Task: find the biaxial strain in the (111) plane at which SrSnO3 (cubic perovskite) has a density of 6.40 g/cm³, give or take 0.02 g/cm³. Each run uses rigid-ion Morse in LAMMPS 22 Jul 2025. Runs are only possible at -1.5, 0, +1.5 and +3 %.

We start at 0 %. The result is 6.27 g/cm³. So far the value is too low. Since stretching a crystal usually lowers its density, the search moves to −1.5 %. The result is 6.40 g/cm³. This meets the target of 6.40 g/cm³. We stop here.